Question: which of the 13 crystals that contain selenium has a Fermi velocity of 5.157 ×10⁵ m/s, within 0.100 ×10⁵ m/s? I calculate the Fermi velocity with LDA in Elk, one candidate at a time. Structure relaxation was done earlier, with rev-vdW-DF2.

For all candidates the mean atomic mass is known beforehand, as listed here:

```
candidate	structure	mean atomic mass (u)
FeCoSe2	P-4m2	68
ReSeS	R3m	99
NiSe	P4/nmm	69
TiSe2	CdI2 type	69
NiSe	NiAs type	69
ZnFeSe2	P-4m2	70
SnSe	NiAs type	99
FeNiSe2	P-4m2	68
PtSe2	CdI2 type	118
MnFeSe2	P-4m2	67
GeSe2	CdI2 type	77
PtTeSe	P3m1	134
PbSe	CsCl type	143
```

Among crystals that contain selenium, a higher mean atomic mass has mostly gone with a higher Fermi velocity in earlier results, so I let the mean atomic mass guide my choice.

I begin with GeSe2 and get 3.430 ×10⁵ m/s. Below target, so I go to PtSe2, with a higher mean atomic mass of 118 u, and get 4.347 ×10⁵ m/s. That is below the target. I move to a higher mean atomic mass and take PtTeSe (134 u), which gives 5.182 ×10⁵ m/s. This is the crystal sought. Search finished after three runs.